Objective: find the biaxial strain in the (001) plane at which the bulk modulus of ScInN2 (P-4m2) reaches 145.18 GPa, within 0.40 GPa. Method: PBEsol calculations in Quantum ESPRESSO. The set of permitted settings is -1, -0.5, 0, +0.5 and +1 %. Runs outside this set are not possible.

The first run, at 0 %, gives 141.45 GPa. This is below the target. One run does not show which direction to go, so a second run is made at -0.5 %. It gives 143.38 GPa. From a straight line through the two latest results, the target falls at roughly -0.97 %. The closest available setting is -1 %. It yields 145.43 GPa. The target of 145.18 GPa is met within tolerance, and the search stops here.